At what pressure does the lattice parameter c of Ta2SiGe (Pmmm) come to 4.739 Å, within a tolerance of 0.004 Å? This is settled by calculations at the PBE level in VASP. Calculations are, however, available only at 0, 1.5, 3 and 6 GPa, so the answer must be drawn from these settings alone.

A first calculation at 0 GPa produces 4.780 Å.

Because pressure usually shortens the lattice parameters, a value that is too high indicates which side of the range to explore. The next run, at 3 GPa, yields 4.742 Å.

The result lies within the tolerance, so no further runs are needed.